Here is the question. At which biaxial strain in the (0001) plane does the density of Ti5V2C2N5 (R3m) reach 5.60 g/cm³, within 0.02 g/cm³? We answer it with PBE calculations in VASP 6.6.1. Nothing between the listed points is computed. The available settings are -3, -1.5, 0, +1.5 and +3 %.

We start at 0 %. The result is 5.44 g/cm³. Right now we are too low. From physics, stretching a crystal usually lowers its density. So the next run should use −3 %. That run gives 5.67 g/cm³. A linear estimate from the last two points puts the target near −2.1 %. We run at −1.5 %, the closest available setting. That gives 5.56 g/cm³. The target 5.60 g/cm³ is between two neighbouring settings, −3 % and −1.5 %. Each result is outside the tolerance. The closer of the two is −1.5 %, which gives 5.56 g/cm³. If we connect the two results with a straight line, it reaches the target at about −2.0 %.